# Determination of the biaxial strain in the (001) plane required for a given minimum optical phonon frequency of Si2Ge3Sn (Imm2)

The question is at which biaxial strain in the (001) plane the minimum optical phonon frequency of Si2Ge3Sn (Imm2) reaches 49.3 cm⁻¹, within 0.5 cm⁻¹. It is answered by calculations with GFN1-xTB in tblite. At settings other than -2.4, -1.2, 0, +1.2 and +2.4 %, no runs could be done.

A first run is made at 0 %. It gives 51.7 cm⁻¹.

Being too high, the result calls for a change of setting whose direction is not yet known. The run at −2.4 % gives 46.4 cm⁻¹.

A straight line fitted through the two latest points meets the target near −1.1 %. The closest setting available, −1.2 %, yields 49.2 cm⁻¹.

This lies within the tolerance, and the search ends after three runs.